Problem: among 12 crystals that contain selenium, find one with a density within 0.20 g/cm³ of 5.73 g/cm³. Method: r2SCAN, in VASP, calculating one candidate after another.

For each candidate, the mean atomic mass is known in advance. It is listed here.

\begin{tabular}{lrr}
\hline
candidate & structure & mean atomic mass (u) \\
\hline
TiSn3Te3SeS4 & Cm & 83 \\
TiSeS & I2\_12\_12\_1 & 53 \\
Sn3TeSe2 & C2/c & 107 \\
Rb4B4Se9S3 & P1 & 60 \\
Mg5ZnSe6 & Cmmm & 55 \\
Pt2TeSe & P4/mmm & 149 \\
Li2AlGaTe2Se2 & P1 & 65 \\
Mg2SeS & Pmmn & 40 \\
Ge7Te6Se & R3 & 97 \\
Pb4SeS3 & Pm-3m & 125 \\
Mg2HgSe2S & Cmc2\_1 & 73 \\
MgCu2Se2 & P-4m2 & 62 \\
\hline
\end{tabular}

Among crystals that contain selenium, a higher mean atomic mass mostly goes with a higher density, according to earlier results. This helps us choose the next candidate.

1. The first candidate is Sn3TeSe2, and its density comes out as 6.14 g/cm³.
2. We are above the target, so we move to Ge7Te6Se, with a lower mean atomic mass of 97 u. Its result is 5.85 g/cm³.

This is the crystal we were looking for, so the search ends after two runs.